In this exercise, the biaxial strain in the (001) plane is varied until the maximum zone-centre phonon frequency without LO shift of W2Se3S (Pmn2_1) equals 400.5 cm⁻¹ within 0.4 cm⁻¹. The values are calculated with PBE+D3(BJ) using VASP. The admissible settings for a run are -2.25, -1.5, -0.75 and 0 %. No other values can be treated.

A first calculation at 0 % gives a value of 392.2 cm⁻¹. The first run was placed at one end of the range of settings, and its result came out too low. Only settings on one side are left to try, so the search moves to -0.75 %, which gives 394.9 cm⁻¹. Drawing a straight line through the two most recent points, we expect the target at roughly -2.31 %. The closest setting we can use is -2.25 %. It gives 400.2 cm⁻¹. This agrees with the target within the tolerance, and the search concludes.